We want the biaxial strain in the (0001) plane at which MgZn3S4 (P3m1) has a band gap of 2.23 eV, to within 0.01 eV. The runs below use PBEsol in VASP 6.6.1. For this question, the choice is limited to 0, +1, +2 and +3 %, since those are the only settings at which runs are possible.

We start at 0 %. This gives 2.26 eV. Starting from an extreme setting, the first result was too high. Settings on that side are exhausted by definition, so we move inward to +1 %. The result there is 2.23 eV. This falls inside the tolerance, so no further runs are needed. In total the search took two runs.